The density of crystals of space group P4/nmm and the selection of a candidate

The question here is which of 11 crystals of space group P4/nmm has a density of 9.40 g/cm³, within 0.30 g/cm³. The density is calculated for one candidate at a time with PBEsol in VASP. The mean atomic mass is already known for every candidate and is listed below.

| candidate | mean atomic mass (u) |
|---|---|
| HfPdSiP | 86.0 |
| Li2ZrSiO5 | 23.7 |
| SrHBr | 56.2 |
| CaGeBC | 33.9 |
| HfPtSiP | 108.2 |
| HfNbN | 95.1 |
| Bi | 209.0 |
| ZrHfC2 | 73.4 |
| TaAlN | 74.0 |
| CeRh2P2 | 81.6 |
| YTiGa | 68.8 |

Among crystals of space group P4/nmm, a higher mean atomic mass has mostly gone with a higher density in earlier results, and the choice of candidates follows this.

1. With Li2ZrSiO5 as the first candidate, the result is 3.61 g/cm³.
2. Next comes HfPtSiP, chosen for its higher mean atomic mass of 108.2 u because the last result was too low, and it yields 11.48 g/cm³.
3. A straight line through the last two results puts the target at a mean atomic mass of about 85.9 u. Of the candidates left, HfPdSiP comes nearest at 86.0 u, and it gives 9.26 g/cm³.

Since the result is close enough to the target of 9.40 g/cm³, this is the crystal sought, found after three runs.